## Searching crystals that contain aluminium for a target minimum direct gap

Candidates: 11 crystals that contain aluminium. Wanted: a minimum direct gap of 0.606 eV, tolerance 0.080 eV. The minimum direct gap is computed candidate by candidate with optB88-vdW in CP2K. Candidates and their known mean atomic mass:

```
candidate	mean atomic mass (u)
Sc2AlN3 (Immm)	26.5
AlCuPt2F12 (P-1)	44.3
Al3Ga2InP6 (P3m1)	43.4
AlGa2N3 (Immm)	34.7
AlCuO2 (P6_3/mmc)	30.6
AlIn2AsP2 (Cm)	65.6
LiAlS2 (R-3m)	24.5
AlB7Sb8 (Pmm2)	67.3
Al6SbP5 (P3m1)	36.5
AlBPN (P-6m2)	20.7
Al3BAs2P2 (P3m1)	37.9
```

Among crystals that contain aluminium, a higher mean atomic mass mostly goes with a smaller minimum direct gap. This is known from earlier results. The search uses it to pick candidates.

The search starts with AlB7Sb8, which gives 0.276 eV.

Too low. So the next pick has a lower mean atomic mass. AlIn2AsP2, with 65.6 u, gives 0.584 eV.

This crystal fits. The search is complete after two runs.